For Sr3Ir2O7 (Ccce), the strain along [100] under uniaxial stress is varied until the calculated uniaxial stress equals 1.1 GPa within 0.2 GPa. All runs use r2SCAN in the unnamed plane-wave code. Calculations are available only at the settings -2, -1, +1 and +2 %.

A first calculation at -1 % gives a value of -1.3 GPa. The value so far is too low. Since more stretching needs more tensile stress, the next run used +2 %, which gave 2.4 GPa. The last two results, joined by a straight line, point to about +0.9 %. Since the nearest available setting is +1 %, the next run is made there. It gives 1.2 GPa. The result falls within the tolerance, which ends the search after three runs.

Each run mentioned above appears in the table below, listed in the order of its calculation.

| strain (%) | uniaxial stress (GPa) |
|---|---|
| -1 | -1.3 |
| 2 | 2.4 |
| 1 | 1.2 |